We determine the biaxial strain in the (001) plane at which the band gap of B2PN (P-4m2) reaches 2.351 eV within 0.010 eV, using GFN1-xTB calculations in tblite 0.8.0. Calculations are available only at the following settings: -1.5, -1, -0.5 and 0 %.

The first setting, 0 %, yields 2.512 eV.

An extreme setting was tried first. Its result was too high, which leaves only the settings on one side of it. Of these, −0.5 % is run next and gives 2.434 eV.

The linear estimate is −1.03 %. The nearest setting, −1 %, is calculated next and gives 2.353 eV.

This agrees with the target within the tolerance. The search ends after three runs.